### Looking for the biaxial strain in the (001) plane that gives Ge2SiN4 (Cc) the wanted band gap

This search looks for the biaxial strain in the (001) plane that brings the band gap of Ge2SiN4 (Cc) to 2.07 eV (tolerance 0.04 eV). Calculations use PBEsol in Quantum ESPRESSO. The available settings are limited to -2.4, -1.2, 0, +1.2 and +2.4 %, and the answer must be sought among these.

Run 1 at 0 % gives 2.61 eV. Too high so far. To see which direction helps, a second run at -1.2 %: 2.77 eV. That went the wrong direction. Next is +2.4 % on the other side, which gives 2.07 eV. That is within the tolerance, so the search stops here after three runs.

The table below collects the runs above, oldest first.

```
strain (%)  band gap (eV)
0                    2.61
-1.2                 2.77
2.4                  2.07
```